GePbB2O6 (R-3): setting the strain normal to the plane by changing the biaxial strain in the (0001) plane

The target is a strain normal to the plane of 4.365 % for GePbB2O6 (R-3), with a tolerance of 0.400 %. The biaxial strain in the (0001) plane is varied, and each setting is calculated with PBEsol in VASP. Only the values -3, -1.5, +1.5 and +3 % can be sampled in the calculations.

The search begins at +3 %, which gives -3.924 %. The value so far is too low. We know that a crystal that is stretched in a plane usually gets thinner across it. The next run therefore used +1.5 %. It gave -2.033 %.

The last two runs, joined by a straight line, point to about -3.6 %. At -3 %, the nearest available setting, the result is 4.140 %. This is within the tolerance of the target. The search ends here.